We searched 10 crystals that contain germanium for one with an effective electron mass of 0.282 mₑ, within 0.030 mₑ. Each candidate was calculated in turn with PBE in VASP. The crystal structures had been relaxed beforehand with PBEsol. We list below the band gap of each candidate. The values come from earlier calculations.

```
candidate	structure	band gap (eV)
MgZnGe2O6	Cm	0.417
K2GeAs2	Ibam	0.872
CsRbGe2I6	P4/mmm	0.362
SiGe5N8	R-3m	2.221
HfSi2GeO8	C2	4.420
ZrHfGe2O8	I-4	4.108
BaGeO3	P6_3/mmc	3.660
HfSiGe4N8	C2/m	1.050
HfGe2SnO6	P4/m	1.647
ScInSiGeO7	P1	3.429
```

We guided the choice by a trend seen in earlier results for crystals that contain germanium. Those with a larger band gap mostly show a larger effective electron mass.

We began with K2GeAs2, which gives 1.105 mₑ.

To lower the result, we chose CsRbGe2I6, whose band gap is smaller (0.362 eV). This gives 0.074 mₑ.

A straight line through the last two results points to a band gap near 0.465 eV. The nearest candidate left is MgZnGe2O6 (0.417 eV), and it gives 0.226 mₑ.

The search ends here with no result. The band gap sought lies between 0.417 eV and 0.872 eV, as follows from the computed values and the search rule. None of the uncomputed candidates falls in this window. The closest result remains that of MgZnGe2O6, at 0.226 mₑ, against a target of 0.282 mₑ.